For LiCoO2 (R-3m), the biaxial strain in the (10-10) plane is to be found at which the density equals 5.39 g/cm³ within 0.01 g/cm³. To this end, a series of calculations is performed in VASP with PBEsol. Runs were possible at -3, -2, -1 and 0 % only, and the discussion below is confined to these settings.

A first run is made at 0 %, yielding 5.15 g/cm³. At -1 %, the calculation gives 5.23 g/cm³. This setting was selected because the preceding value was too low and because stretching a crystal usually lowers its density. The straight line defined by the last two results crosses the target at roughly -3.0 %. The run at -3 %, the nearest setting, gives 5.38 g/cm³. The result agrees with the target of 5.39 g/cm³ to within the tolerance, so no further runs are required.